This page records a search for the biaxial strain in the (0001) plane that brings the volume per atom of InAlN2 (R-3m) to 10.28 Å³ (tolerance 0.03 Å³), using PBEsol in Quantum ESPRESSO. The only settings available for runs are -1, 0, +1 and +2 %.

The first run, at 0 %, gives 10.43 Å³. The result so far is too high. Since stretching a crystal usually gives it more volume, I moved to -1 %, which gives 10.26 Å³. This meets the target of 10.28 Å³ within the tolerance, and I stopped after two runs. For exactly 10.28 Å³, interpolation between the runs gives about -0.88 %.